## Searching crystals of space group Fd-3m for a target elastic constant C11

Here the aim was an elastic constant C11 of 323.55 GPa, within 8.00 GPa, among 9 crystals of space group Fd-3m. Each candidate was calculated in turn at the PET-MAD-S 1.6+D3(BJ) level in UPET. Earlier calculations provide the mean nearest-neighbour distance for every candidate, as given below.

```
candidate  mean nearest-neighbour distance (Å)
Si3N4                                   1.7955
VAgO3                                   1.9836
AgSbO3                                  2.0893
TaAgO3                                  2.1017
Ge3N4                                   1.9113
Sn3N4                                   2.1136
AgNbO3                                  2.1035
AgPO3                                   1.8477
Zr3N4                                   2.1205
```

The choice of the next candidate was based on earlier results for crystals of space group Fd-3m, in which a larger mean nearest-neighbour distance mostly accompanies a lower elastic constant C11.

With VAgO3 as the first candidate, the elastic constant C11 is 182.52 GPa. With the value below the target, we turned to AgPO3, whose mean nearest-neighbour distance is smaller at 1.8477 Å, giving 329.46 GPa. Accordingly, this is the crystal being sought, found after two runs.